Find one of 13 crystals that contain oxygen whose mean nearest-neighbour distance is 1.824 Å, within 0.040 Å. You compute the candidates one after another using rev-vdW-DF2 in VASP 6.6.1.

The table below lists the mean atomic mass of every candidate, which is already known.

```
candidate    structure  mean atomic mass (u)
PbO               Pbcm                111.60
MgCu3O4           I4mm                 34.87
CrWO6           P2_1/m                 41.48
CuSnH12N2O6        P-1                 14.47
Sc2CoIrO6         P4mm                 43.71
Mg2CuCl2O2      I4/mmm                 30.72
SiO2         CdI2 type                 20.03
Cd3Sn5O8          P4mm                 66.17
CdSn3O4           P4mm                 66.57
H2SO3               P1                 13.68
GeSnO2          P4/nmm                 55.83
Ga2Ge2O5         P-3m1                 40.52
V2PbO6            C2/m                 45.01
```

The choice follows a trend from earlier results for crystals that contain oxygen. Where the mean atomic mass is higher, the mean nearest-neighbour distance is mostly larger as well.

For Sc2CoIrO6, the first candidate, you obtain 1.979 Å.

That is too high, so the next candidate has a lower mean atomic mass: MgCu3O4, with 34.87 u. It gives 1.949 Å.

To bring the value down, you take Mg2CuCl2O2, with a lower mean atomic mass (30.72 u), and obtain 2.222 Å.

The rule of thumb fails for Mg2CuCl2O2, whose result lies further from the target. Other factors besides the mean atomic mass matter, and the search continues. Since the value exceeds the target, H2SO3 comes next, with a lower mean atomic mass of 13.68 u. It gives 1.174 Å.

From a linear estimate, the target sits at a mean atomic mass of about 24.25 u. SiO2, with 20.03 u, is the nearest candidate left and gives 1.804 Å.

That matches the target of 1.824 Å, and the search ends after five runs.